For Cd4Hg2Se5S (Cm), the share of Hg replaced by Zn giving a volume per atom of 28.8 Å³ within 0.1 Å³ is searched for, using PBE as implemented in the unnamed code. The settings considered here are restricted to 0, 25, 50, 75 and 100 %.

At 0 %, a value of 29.4 Å³ is obtained. Since the result at the outermost setting already exceeded the target, only settings on one side were left. The calculation was then repeated with 50 %, which gave 28.1 Å³. From a straight line through the two most recent results, the target is expected at about 23 %. The run is made at 25 %, the nearest available setting, and gives 28.8 Å³. The result is therefore sufficiently close to the target of 28.8 Å³, and no further runs were needed.